Using r2SCAN in VASP, we search for the biaxial strain in the (001) plane that gives LuInAu2 (Heusler) a mean nearest-neighbour distance of 2.9923 Å, within 0.0010 Å. The choice is limited to -3, -1.5, 0, +1.5 and +3 %, because runs were possible only at these settings.

At −1.5 %, the first calculation gives 2.9715 Å. Up to this point the value was too low. It is known that stretching a crystal usually moves its atoms apart, so the search moved to 0 % and obtained 2.9749 Å.

The value approached the target but did not reach it, so +1.5 % is tried next and gives 2.9816 Å. A straight line through the last two runs reaches the target at about +3.9 %. The nearest available setting is +3 %, which gives 2.9923 Å. This meets the target within the tolerance, which ended the search.